The question addressed here is what biaxial strain in the (110) plane gives SrF2 (fluorite) a minimum optical phonon frequency of 206.58 cm⁻¹, within 1.00 cm⁻¹. It is answered by a sequence of PBEsol calculations in VASP. Calculations are available only at the following settings: -0.5, 0, +0.5 and +1 %.

The first run, at 0 %, gives 216.59 cm⁻¹.

This is above the target. Since a single run does not show which direction to take, a second run is made at -0.5 %. It gives 216.75 cm⁻¹.

The last step moved the value away from the target, so the next run is made on the other side, at +0.5 %. It gives 210.04 cm⁻¹.

A linear estimate based on the last two results places the target near +1.02 %. The closest setting that can be used is +1 %, and it yields 203.43 cm⁻¹.

Although the target of 206.58 cm⁻¹ lies between the results for +0.5 % and +1 %, two adjacent settings, neither result is within the tolerance, and no further setting remains. Of the two, +1 % is closer, with 203.43 cm⁻¹. A linear estimate places the target at about +0.76 %.